Dependence of the band gap of Zn5TeSe2S2 (R3m) on biaxial strain in the (0001) plane

Question: at which biaxial strain in the (0001) plane does the band gap of Zn5TeSe2S2 (R3m) reach 0.40 eV, within 0.01 eV? The answer is obtained from PBEsol calculations in Quantum ESPRESSO. Calculations are available only at -0.8, 0, +0.8 and +1.6 %.

Starting at 0 %, the value obtained is 0.32 eV. The result lies below the target. To find out which way the value moves, a run at +1.6 % is made, giving 0.40 eV. This meets the target within the tolerance. No further runs were made.